## Search over biaxial strain in the (110) plane for a wanted Fermi velocity of CsO2 (I4/mmm)

For CsO2 (I4/mmm), the biaxial strain in the (110) plane was sought at which the Fermi velocity equals 0.827 ×10⁵ m/s, within 0.004 ×10⁵ m/s. The answer was obtained from PBE calculations in VASP. Before these calculations, the structures were relaxed with r2SCAN. Only 0, +1, +2 and +3 % are available as settings for these runs.

The search was started at 0 %, where 0.910 ×10⁵ m/s was obtained. Since the first run already used an extreme setting and its value came out too high, the search could only continue in one direction. The next run was made at +2 %, which gave 0.853 ×10⁵ m/s. The last two runs, joined by a straight line, reach the target at about +2.9 %. The run at +3 %, the nearest available setting, gave 0.826 ×10⁵ m/s. This lies within the tolerance, and the search was stopped after three runs.